Finding the biaxial strain in the (010) plane at which Ti3Al6CuPt2 (Imm2) reaches a target density

For Ti3Al6CuPt2 (Imm2), we look for the biaxial strain in the (010) plane that brings the density to 7.02 g/cm³, within 0.01 g/cm³. The runs are done with PET-OMAD-S in UPET. Runs can only be done at 0, +1, +2 and +3 %. Nothing in between is available.

The first run, at 0 %, gives 7.09 g/cm³. The value so far is too high. Since stretching a crystal usually lowers its density, the next run moves to +2 %, which gives 6.95 g/cm³. From a linear estimate through the last two points, the target lies near +1.0 %. The closest available setting, +1 %, yields 7.02 g/cm³. This meets the tolerance, which ends the search after three runs.